This page records a search for the share of Ge replaced by Si that brings the density of states near the Fermi level of LiFe3Co3Ge4 (R3m) to 0.78 states/eV per atom (tolerance 0.01 states/eV per atom), using WC in SIESTA 5.4.2. All structures come from an earlier relaxation with PBE. The only settings available for runs are 0, 25, 50, 75 and 100 %.

First run: 0 %, result 0.85 states/eV per atom.
Since the starting setting was already an extreme one and the result was too high, I could only move in one direction. The next run, with 25 %, gives 0.80 states/eV per atom.
Not far enough yet, so the next run is further along at 50 %, which gives 0.78 states/eV per atom.
This lies within the tolerance, which ends the search after three runs.